**Memo: which of the crystals that contain oxygen meets the wanted effective electron mass**

This memo covers a search through 10 crystals that contain oxygen for an effective electron mass of 0.37 mₑ, with a tolerance of 0.03 mₑ. I run r2SCAN+D4 calculations in VASP on one candidate at a time.

From earlier calculations I already have the band gap of every candidate. They are listed here.

```
candidate  structure  band gap (eV)
Ba3MgO4        Pm-3m           1.09
Ag3AsO3          R3c           2.10
AgBO2          I-42d           1.70
BaO        NiAs type           2.90
Ag6AsPO6          R3           1.71
SiO2          P6_222           6.29
Li5BiO         F-43m           0.52
K3NaTe2O6        P-3           3.93
AlBiO3           R3c           3.35
LiBiO2          P4mm           1.82
```

For crystals that contain oxygen, earlier results link a larger band gap to a larger effective electron mass in most cases. That guided which candidate I took. For SiO2, the first candidate, I get 0.53 mₑ. That is too high, so the next candidate should have a smaller band gap. I chose AlBiO3, whose band gap is 3.35 eV. It gives 0.38 mₑ. That is within tolerance of the target, so this is the crystal the search was for.